## Matching a target transverse speed of sound within crystals of space group Pnnm

To find a crystal among 8 crystals of space group Pnnm with a transverse speed of sound of 4.848 km/s to within 0.070 km/s, sequential PBE calculations were carried out in CP2K.

The volume per atom of each candidate, known from earlier calculations, is listed below.

\begin{tabular}{lr}
\hline
candidate & volume per atom (Å³) \\
\hline
RuAs2 & 17.323 \\
FeS2 & 13.734 \\
OsP2 & 14.922 \\
RuSe2 & 18.928 \\
RuSb2 & 22.317 \\
FeAs2 & 15.475 \\
OsSe2 & 19.003 \\
RuP2 & 14.809 \\
\hline
\end{tabular}

Previous results on crystals of space group Pnnm showed the volume per atom and the transverse speed of sound mostly moving in opposite directions, those with a larger volume per atom having a lower transverse speed of sound. This guided the search. The first candidate was RuSb2, with a calculated transverse speed of sound of 3.007 km/s. As the result was too low, FeAs2 followed, with a smaller volume per atom of 15.475 Å³. It gave 3.882 km/s. Since the value fell short of the target, the next candidate was chosen with a smaller volume per atom. The calculation for FeS2 (13.734 Å³) yielded 5.091 km/s. Drawing a straight line through the last two results gave an estimated volume per atom of about 14.084 Å³. The closest remaining candidate was RuP2, with 14.809 Å³, which gave 4.811 km/s. This crystal was accordingly the one sought, and no further candidates were examined after four runs.